We want the biaxial strain in the (11-20) plane that brings the in-plane stress of Sc3GaO6 (R3) to -7.22 GPa, allowing 1.00 GPa either way. Calculations with PET-MAD-S 1.6 in UPET settle this. Calculations are only available at the following settings: -3, -1.5, +1.5 and +3 %.

We start at -3 %, which gives -10.03 GPa. With the value too low at this point, the physics helps: more stretching needs more tensile stress. Following that, the next setting is +1.5 %, which gave 4.19 GPa. From a straight line through the two latest points, the target should lie near -2.1 %. At -1.5 %, the nearest available setting, we get -4.75 GPa. This one does not resolve. The target, -7.22 GPa, falls between the results for the neighbouring settings -3 % and -1.5 %, and both are outside the tolerance. -1.5 % is the closer of the two, giving -4.75 GPa. A straight-line estimate places the target at about -2.2 %.